A mean nearest-neighbour distance of 2.3203 Å, within 0.0400 Å, is the target of this search among 12 crystals of space group P4/mmm. For each candidate, the mean nearest-neighbour distance is obtained from a separate PET-MAD-S 1.6 calculation in UPET. Before the search, the mean atomic mass of each candidate is already available, as shown in the following table.

| candidate | mean atomic mass (u) |
|---|---|
| LiAgF2 | 38 |
| SrMgH4 | 19 |
| Cs2LiAsI6 | 111 |
| GaInB2N4 | 33 |
| Zr3HfC4 | 63 |
| ZrHfSe4 | 98 |
| Ta3NbC4 | 85 |
| Sc3AlN4 | 27 |
| Lu6ZnSnC2 | 126 |
| Rb2AgSbI6 | 116 |
| CdPt | 154 |
| MgCdO2 | 42 |

Among crystals of space group P4/mmm, earlier results show that the mean nearest-neighbour distance is mostly larger where the mean atomic mass is higher. The candidates are chosen with this in mind. The search starts with MgCdO2, which gives 2.2549 Å. A higher mean atomic mass is sought in the next candidate because the last result lies below the target. This leads to Zr3HfC4, with 63 u, which gives 2.3389 Å. This is within the tolerance around the target of 2.3203 Å, so this crystal is the one sought. The search is ended after two runs.